A target volume per atom among crystals that contain gallium

Search among 8 crystals that contain gallium for a volume per atom of 25.5 Å³, within 0.3 Å³. Each candidate is calculated separately with PET-MAD-S 1.6, using UPET 0.3.1.

Known in advance for every candidate: the mean atomic mass.

| candidate | structure | mean atomic mass (u) |
|---|---|---|
| Ga2InAs3 | Imm2 | 79.8 |
| CaGa2 | P6_3/mmc | 59.8 |
| GaAgB4C4 | P2/m | 26.9 |
| Al2GaBAs4 | P-42m | 54.3 |
| Al3Ga3Cd2 | P-4m2 | 64.4 |
| Al2GaSb3 | Cc | 81.5 |
| Ga2AsP | P3m1 | 61.3 |
| ZnGaCuSb2 | Pmmm | 88.4 |

The choice is guided by earlier results for crystals that contain gallium: in these, a higher mean atomic mass mostly comes with a larger volume per atom. First candidate: GaAgB4C4, with 10.2 Å³. Too low. Next is a crystal with a higher mean atomic mass, namely Al2GaSb3 (81.5 u), which gives 29.3 Å³. The linear estimate from the last two results is a mean atomic mass of about 70.6 u. The closest remaining candidate is Al3Ga3Cd2, at 64.4 u, which gives 18.2 Å³. A line through the last two points meets the target at a mean atomic mass of about 75.6 u. Ga2InAs3, with 79.8 u, lies closest and yields 24.6 Å³. After four runs, the search stops here. The rule and the results so far place the mean atomic mass of the wanted crystal between 79.8 u and 81.5 u. No untried candidate has a mean atomic mass in that range. The closest value came from Ga2InAs3, with 24.6 Å³.